## Finding the pressure that gives AlCuF4 (P-43m) a chosen density

For AlCuF4 (P-43m), the pressure is varied until the density reaches 3.59 g/cm³ within 0.01 g/cm³, with each run calculated by r2SCAN in VASP. At settings other than 0, 2, 4 and 6 GPa, no runs could be done.

A first run at 2 GPa results in 3.50 g/cm³. Up to this point the value was too low. It is known that pressure raises the density, so the search moved to 4 GPa and obtained 3.59 g/cm³. The result lies close enough to 3.59 g/cm³ to count as a match, and the search stopped here.